# Pressure as a control on the density of YNi (Pnma)

Using PBEsol in SIESTA, we look for the pressure that brings the density of YNi (Pnma) to 7.021 g/cm³, allowing a tolerance of 0.030 g/cm³. Calculations are available only at the following settings: 0, 2.5, 5 and 10 GPa.

Starting at 0 GPa, the result is 6.360 g/cm³. The current value is too low, and the physics offers a clear guide here: pressure raises the density. Following this, the search turns to 2.5 GPa, where the value is 6.540 g/cm³. From a linear estimate based on the last two runs, the target should lie near 9.2 GPa. A run at the nearest available setting, 10 GPa, gives 7.008 g/cm³. That result is close enough to the target, so no further runs are needed. In total the search took three runs.